### Search among crystals of space group C222_1 for a target minimum direct gap

The aim was to find which of 12 crystals of space group C222_1 had a minimum direct gap of 1.4 eV, within 0.2 eV. The minimum direct gap was calculated for one candidate at a time with HSE06@PBE in GPAW 26.7.0. The crystal structures had been relaxed with r2SCAN before these calculations.

The table below gives the known mean atomic mass of each candidate.

| candidate | mean atomic mass (u) |
|---|---|
| AlGa2Sb3 | 88.6 |
| K4ZnBi2 | 91.4 |
| SnPbF4 | 67.0 |
| AlIn2Sb3 | 103.7 |
| K4ZnAs2 | 53.1 |
| Na2MgSiO4 | 20.3 |
| Zn2CdTe3 | 104.3 |
| SnO2 | 50.2 |
| AlB2Sb3 | 69.0 |
| AlGa2Sb2As | 80.8 |
| AlPO4 | 20.3 |
| K4ZnP2 | 40.5 |

Earlier results for crystals of space group C222_1 showed that those with a higher mean atomic mass mostly had a smaller minimum direct gap. This guided the choice of candidates. The first candidate was Na2MgSiO4, with a minimum direct gap of 5.5 eV. The result was above the target, and the next candidate was chosen with a higher mean atomic mass. This was AlGa2Sb2As (80.8 u), which gave 1.0 eV. The straight line through the two latest results met the target at a mean atomic mass of about 75.4 u, and AlB2Sb3, at 69.0 u, was the nearest candidate left. It gave 0.9 eV. AlB2Sb3 did not follow the rule of thumb, and its result lay further from the target. The mean atomic mass was thus not all that counted, and the search went on. Being too low, this pointed to a crystal with a lower mean atomic mass. The choice was K4ZnAs2, with 53.1 u, and it gave 1.5 eV. This was the crystal that had been looked for, and the search ended after four runs.